Using PET-OMAD-S in UPET, we calculate the mean nearest-neighbour distance of CdF2 (fluorite) at several values of the pressure until it reaches 2.3067 Å, within 0.0030 Å. Here the available settings are 0, 2.5, 5 and 10 GPa, and results exist for no others.

We begin at 0 GPa and obtain 2.3341 Å. We know that pressure usually brings the atoms closer together. With the value so far too high, this tells us to continue with 5 GPa, and that run yields 2.3013 Å. The results at 0 GPa and 5 GPa lie on either side of the target. A run at 2.5 GPa, between these settings, gives 2.3165 Å. The search therefore stops without success. The results for 2.5 GPa and 5 GPa, two neighbouring settings, enclose 2.3067 Å, but neither is within the tolerance. We report 5 GPa as the closest, with 2.3013 Å, and note that a straight line between the two results reaches the target at about 4.1 GPa.